Using VASP with PBE, we search for the shear strain between [001] and [100] at which the mean nearest-neighbour distance of CoNi2Si6 (I4/mmm) equals 2.2976 Å, allowing 0.0010 Å. Runs can be performed at 0, +2.25, +4.5 and +6.75 %, but not at any intermediate setting.

Starting at 0 %, we obtain 2.3253 Å. The first run used an end setting of the range and gave a value that is too high, so only settings on one side remain. We therefore continue with +2.25 %, which gives 2.3160 Å. A linear estimate from the last two results points to about +6.7 %, so we run at +6.75 % and obtain 2.2972 Å. This is within the tolerance, so the search ends here after three runs.